## Search for the biaxial strain in the (0001) plane at which Al2O3 (R-3c) reaches a set minimum direct gap

I want to find the biaxial strain in the (0001) plane at which Al2O3 (R-3c) has a minimum direct gap of 7.971 eV, within 0.030 eV. For this, I run HSE06@PBE calculations in GPAW 26.7.0. Before these calculations, I had relaxed the crystal structures with PBE. I can run the calculations only at the following settings: -3.6, -2.4, -1.2 and 0 %.

At 0 %, the first calculation yields 7.686 eV. I began at the extreme setting of the range. That result fell short of the target, which leaves only the settings on one side. With -2.4 % I get 8.166 eV. I estimate the target at about -1.4 % with a straight line through the previous two runs. Running at -1.2 %, the nearest setting, I obtain 7.958 eV. With this the target is met, and I close the search after three runs.